Which of 8 crystals that contain scandium has a band gap of 0.59 eV, within 0.04 eV? The band gap is calculated for one candidate at a time, with LDA in Quantum ESPRESSO. Each crystal structure was first relaxed with rev-vdW-DF2, then used in these calculations.

We already have the mean atomic mass for all candidates:

| candidate | structure | mean atomic mass (u) |
|---|---|---|
| Sc2Ge2SeS4 | P3m1 | 49.2 |
| Sc2Ge2O5 | P-3m1 | 35.0 |
| Sc2Ge2S5 | P-3m1 | 43.9 |
| Sc2Ge2Se3S2 | P-3m1 | 59.6 |
| Sc2Ge2Se5 | P-3m1 | 70.0 |
| ScInAsI | P-6m2 | 90.4 |
| Sc2GeTe2S2 | R3m | 68.8 |
| ScGa2BN4 | P3m1 | 31.4 |

A rule from earlier results applies to crystals that contain scandium. Those with a higher mean atomic mass mostly have a smaller band gap. So the mean atomic mass guides the choice.

1. First up: ScInAsI, with a band gap of 0.00 eV.
2. This falls short. A lower mean atomic mass should help, so Sc2Ge2Se3S2 is tried. Its mean atomic mass is 59.6 u, its result 0.73 eV.
3. Draw a straight line through the last two results. It reaches the target near a mean atomic mass of 65.5 u. The closest remaining candidate is Sc2GeTe2S2 (68.8 u), which gives 0.00 eV.

Summary of the search: three runs in total, and no crystal found. Judging by the results and the guiding rule, the wanted mean atomic mass lies between 59.6 u and 68.8 u. No untried candidate has a value in this interval. Nearest was Sc2Ge2Se3S2, with 0.73 eV.